Calculations with r2SCAN in GPAW were used to find the biaxial strain in the (100) plane that brings the band gap of Ca4HfN4 (P-1) to 1.572 eV within 0.007 eV. Calculations are available only at -2, -1, 0, +1 and +2 %.

A first run was made at −1 %. It gives 1.646 eV. Too high. With only one run, the direction is unknown, so −2 % was tried next. The result is 1.683 eV.

A linear estimate based on the last two runs gives about +1.0 %. Of the available settings, +1 % is closest. It yields 1.576 eV. This value lies within the tolerance of the target, and the search stops here.